# Picking out one of the crystals of space group P4/mmm by its orbital moment of the most magnetic element

The search covers 8 crystals of space group P4/mmm, looking for an orbital moment of the most magnetic element of 0.0137 μB within 0.0020 μB, and each candidate is calculated individually with PBEsol in the unnamed code. From earlier calculations, the maximum atomic spin moment of each candidate is already known:

```
candidate   max. spin moment of an atom (μB)
ZnFe2Co4Si                               2.8
Mn4Co3Ni                                 3.1
Mn4Co3Pd                                 3.4
CoNiPt4                                  2.0
CrPdPt2                                  2.7
MnIr                                     2.0
Mn4Co3Pt                                 3.3
Mn4FeCo3                                 2.7
```

Since earlier results for crystals of space group P4/mmm show that a larger maximum atomic spin moment mostly comes with a lower orbital moment of the most magnetic element, that relation is used to decide which candidate to try.

The first candidate is Mn4Co3Pt, and its orbital moment of the most magnetic element comes out at 0.0196 μB.

As the result lies above the target, the search continues with Mn4Co3Pd, where the maximum atomic spin moment is larger at 3.4 μB, and obtains 0.0126 μB.

Since this meets the target value 0.0137 μB, the search is finished.